Among 10 crystals that contain tin, we look for an effective electron mass of 0.28 mₑ with a tolerance of 0.01 mₑ. The effective electron mass of each candidate is calculated with PBEsol+U in VASP 6.6.1, one at a time. From earlier calculations, the minimum direct gap of every candidate is already known:

| candidate | minimum direct gap (eV) |
|---|---|
| ZnSnAsP (I2_12_12_1) | 0.514 |
| GeSn3O8 (P2/m) | 0.821 |
| Ba2TiSnO6 (P4/mmm) | 2.270 |
| Mg3Sn2O5 (I4/mmm) | 1.158 |
| SnSiO4 (F-43m) | 2.969 |
| TiSnPb2O6 (Fm-3m) | 2.584 |
| TiSnPb2O6 (I4mm) | 2.636 |
| TiSnPb2O6 (Pm) | 2.288 |
| HfSi2SnO8 (Immm) | 2.503 |
| Cd3SnSe2S2 (P3m1) | 0.856 |

Among crystals that contain tin, a larger minimum direct gap mostly goes with a larger effective electron mass, as earlier results show. We use this to choose among the candidates. Candidate 1 is TiSnPb2O6 (Pm), with a calculated effective electron mass of 0.44 mₑ. Too high. Following the rule of thumb, we pick Mg3Sn2O5, with a smaller minimum direct gap of 1.158 eV. The result is 0.27 mₑ. The result lies within the tolerance around the target, which makes this crystal the answer to the search.